## Which of the crystals of four elements has the wanted maximum zone-centre phonon frequency without LO shift

Which of the 10 crystals of four elements has a maximum zone-centre phonon frequency without LO shift of 843.46 cm⁻¹, within 20.00 cm⁻¹? We calculate the maximum zone-centre phonon frequency without LO shift of one candidate after another with PBEsol in VASP.

We begin from the volumes per atom obtained in earlier calculations, shown for each candidate in the table that follows.

| candidate | volume per atom (Å³) |
|---|---|
| Zr2SiGeS2 (P-4m2) | 16.91 |
| Na2TaNbO6 (R-3) | 11.85 |
| MnCdCoSi (P4mm) | 12.93 |
| Sc2AlGaO6 (R3) | 10.36 |
| MgGa2GeN4 (I-4) | 11.52 |
| Na2MoSnO6 (R-3) | 11.71 |
| HgPbTeSe (Pmm2) | 36.78 |
| MgCd4Te2Se3 (R3m) | 30.19 |
| KNaTa2S6 (P4/mmm) | 22.06 |
| Sr3HfTi2O9 (P-3m1) | 12.44 |

Earlier results for crystals of four elements show that those with a larger volume per atom mostly have a lower maximum zone-centre phonon frequency without LO shift, and we use this to guide the choice of the next candidate.

1. The search starts with Na2TaNbO6, for which the result is 924.27 cm⁻¹.
2. The result is too high, so we pick MnCdCoSi, which has a larger volume per atom of 12.93 Å³. Its calculation gives 385.08 cm⁻¹.
3. The value is too low. A smaller volume per atom should help, so we take Sr3HfTi2O9, whose volume per atom is 12.44 Å³, and obtain 855.74 cm⁻¹.

We have therefore found the crystal in question and can stop here.